### Identifying, among crystals of the WC type, a crystal with the required lattice parameter c

Calculations with SevenNet, using SevenNet-0, are performed candidate by candidate in order to find which of 14 crystals of the WC type has a lattice parameter c of 4.1916 Å, within 0.0900 Å. For each candidate, the mean atomic mass is available beforehand, as shown below.

```
candidate  mean atomic mass (u)
NiMo                      77.32
WP                       107.41
CoRh                      80.92
FeNi                      57.27
WN                        98.92
PbBi                     208.09
NiPt                     126.89
NbAg                     100.39
HfN                       96.25
CoAg                      83.40
CuPt                     129.31
AgPd                     107.15
MoN                       54.98
CrN                       33.00
```

Earlier results for crystals of the WC type show that those with a higher mean atomic mass mostly have a larger lattice parameter c, and this guides the choice of candidate. The first candidate is MoN, whose lattice parameter c comes out at 2.8508 Å. Being too low, the result points towards a higher mean atomic mass. The choice falls on WP (107.41 u), which gives 3.1915 Å. The next candidate, CuPt, has a higher mean atomic mass, namely 129.31 u, since the last result was too low. Its value is 4.3306 Å. The two most recent results, taken as lying on a straight line, indicate a mean atomic mass of approximately 126.64 u. NiPt, with 126.89 u, is closest to this and yields 4.1963 Å. The target of 4.1916 Å is matched to within the tolerance, and the search among the crystals stops here.